Calculations with r2SCAN in VASP 6.6.1, done for one candidate at a time, are used to find which of 14 crystals that contain zinc has a formation energy of -0.4127 eV/atom, within 0.0700 eV/atom. From earlier calculations, the mean nearest-neighbour distance of every candidate is already known, as listed below.

```json
[
  {"candidate": "Mg3ZnS4", "structure": "R-3m", "mean nearest-neighbour distance (Å)": 2.574},
  {"candidate": "NaZnBO3", "structure": "C2/c", "mean nearest-neighbour distance (Å)": 1.681},
  {"candidate": "MgZnHgTe3", "structure": "Cm", "mean nearest-neighbour distance (Å)": 2.705},
  {"candidate": "ZnPb3Te4", "structure": "Cmmm", "mean nearest-neighbour distance (Å)": 3.078},
  {"candidate": "Zn2SnO4", "structure": "Pbam", "mean nearest-neighbour distance (Å)": 1.957},
  {"candidate": "Zn3CdTe2Se2", "structure": "Cmm2", "mean nearest-neighbour distance (Å)": 2.551},
  {"candidate": "MgZnSe2", "structure": "Cm", "mean nearest-neighbour distance (Å)": 2.485},
  {"candidate": "CaZn3O4", "structure": "R-3m", "mean nearest-neighbour distance (Å)": 2.186},
  {"candidate": "Zn4Be2Cd3Hg3S12", "structure": "Cm", "mean nearest-neighbour distance (Å)": 2.327},
  {"candidate": "Zn3Cd2Se4S", "structure": "R3m", "mean nearest-neighbour distance (Å)": 2.454},
  {"candidate": "ZnCd3Se4", "structure": "Pc", "mean nearest-neighbour distance (Å)": 2.555},
  {"candidate": "Ca3ZnO4", "structure": "R-3m", "mean nearest-neighbour distance (Å)": 2.319},
  {"candidate": "ZnAg2SnS4", "structure": "I-4", "mean nearest-neighbour distance (Å)": 2.401},
  {"candidate": "Zn3GaAs2P", "structure": "P-6m2", "mean nearest-neighbour distance (Å)": 2.455}
]
```

For crystals that contain zinc, earlier results point to a trend: a larger mean nearest-neighbour distance mostly comes with a higher formation energy. The choice of candidates follows it.

1. For CaZn3O4, the first candidate, the result is -1.9294 eV/atom.
2. For MgZnHgTe3, chosen for its larger mean nearest-neighbour distance of 2.705 Å after a result that was too low, the calculation gives -0.5914 eV/atom.
3. Too low. Moving to a larger mean nearest-neighbour distance, the next choice is ZnPb3Te4 (3.078 Å), which yields -0.3885 eV/atom.

The target of -0.4127 eV/atom is met within the tolerance by this crystal, and no further candidates are needed.